At which share of In replaced by Al does the density of ScInN2 (Cm) reach 4.1 g/cm³, within 0.1 g/cm³? This is determined by calculations with SevenNet-0 in SevenNet. Only the settings 0, 33.3, 66.7 and 100 % are available for calculation.

The search begins at 0 %, which gives 6.4 g/cm³. Since the first run, at the outermost setting, came out too high, the search is confined to the settings on one side of it. The next run, at 66.7 %, gave 5.0 g/cm³. Right direction, too short a step. A run further on, at 100 %, gives 4.1 g/cm³. This meets the target of 4.1 g/cm³ within the tolerance. No further runs were made.